# Searching crystals that contain zinc for a specified transverse speed of sound

Among 15 crystals that contain zinc, one with a transverse speed of sound of 1.711 km/s to within 0.008 km/s is sought. Candidates are calculated one after another, using bond-order in LAMMPS.

The mean atomic mass of each candidate is already known and is listed below.

| candidate | mean atomic mass (u) |
|---|---|
| Zn3CdTe4 (P-43m) | 102.37 |
| ZnCdTe2 (P3m1) | 108.25 |
| Zn4CdTe5 (R3m) | 101.19 |
| Zn5CdTe6 (P31m) | 100.41 |
| ZnCd7Te8 (P3m1) | 117.07 |
| ZnCd2Te3 (Cm) | 112.17 |
| ZnCdTe2 (P-4m2) | 108.25 |
| ZnCdTe2 (I-42d) | 108.25 |
| ZnCd3Te4 (P-43m) | 114.13 |
| ZnCdTe2 (R3m) | 108.25 |
| ZnCd4Te5 (R3m) | 115.30 |
| ZnTe (zinc blende) | 96.49 |
| ZnTe (wurtzite) | 96.49 |
| ZnCd4Te5 (Imm2) | 115.30 |
| ZnCd2Te3 (Cmc2_1) | 112.17 |

For crystals that contain zinc, earlier results indicate that the transverse speed of sound is mostly lower where the mean atomic mass is higher. This trend is used to select the next candidate.

ZnCdTe2 (R3m) is calculated first. Its transverse speed of sound is 1.797 km/s. This is above the target, so a crystal with a higher mean atomic mass is taken next: ZnCd7Te8, with a mean atomic mass of 117.07 u. It gives 1.695 km/s. This is below the target, so a crystal with a lower mean atomic mass is taken next: ZnCd4Te5 (R3m), with a mean atomic mass of 115.30 u. It gives 1.710 km/s. The result agrees with the target of 1.711 km/s within the tolerance, and this crystal is therefore the one that was sought.